## Transverse strain of IrWO4 (Pmmm) as a function of strain along [100] under uniaxial stress

For IrWO4 (Pmmm), the strain along [100] under uniaxial stress is sought at which the transverse strain equals −0.42 %, with a tolerance of 0.04 %. The values are obtained from calculations with PBE in VASP. Calculations can be performed only at the following settings: -1, -0.5, +0.5 and +1 %.

The starting point is −0.5 %, which gives 0.16 %.

The result so far is too high. The relation that a crystal that is stretched in one direction usually shrinks across it determines the side on which the search continues, and the calculation at +1 % yields −0.44 %.

This value lies within the tolerance, and the search concludes.